For C (P6_3/mmc), the strain along [0001] under uniaxial stress is to be found at which the mean nearest-neighbour distance equals 1.5385 Å within 0.0005 Å. To this end, a series of calculations is performed in UPET with PET-OMat-S. Runs were possible at -0.8, 0, +0.8 and +1.6 % only, and the discussion below is confined to these settings.

As a starting point, the calculation at 0 % gives 1.5457 Å.

At -0.8 %, the calculation gives 1.5388 Å. This setting was selected because the preceding value was too high and because stretching a crystal usually moves its atoms apart. The deviation from the target is within the tolerance. The search is accordingly complete after two runs.